### Search over pressure for a target minimum direct gap in SnO (Cmce)

For SnO (Cmce), runs with HSE06+D3 in VASP 6.6.1 search for the pressure that brings the minimum direct gap to 2.322 eV, within 0.020 eV. Sampling is restricted to 0, 2, 4 and 6 GPa, with nothing in between.

First run: 0 GPa, giving 2.527 eV. Too high: that was the outcome of the first run, made at the end of the available range. With the search now confined to one side, 2 GPa is tried next and gives 2.326 eV. The target of 2.322 eV is met within the tolerance, and the search is complete after two runs.